Tuning the density of states near the Fermi level of TiS2 (rutile) by share of Ti replaced by V

The question is at which share of Ti replaced by V the density of states near the Fermi level of TiS2 (rutile) reaches 0.476 states/eV per atom, within 0.030 states/eV per atom. We answer it with PBEsol calculations in the unnamed plane-wave code. For this question, only the settings 0, 25, 50, 75 and 100 % are open to us in the runs.

We start at 0 % and obtain 0.220 states/eV per atom.

The first run used a setting at one end of the available range, and its result came out too low. Only settings on one side are left to try, so the next run uses 25 %. It gives 0.460 states/eV per atom.

This lies within the tolerance around the target of 0.476 states/eV per atom, so the search ends after two runs.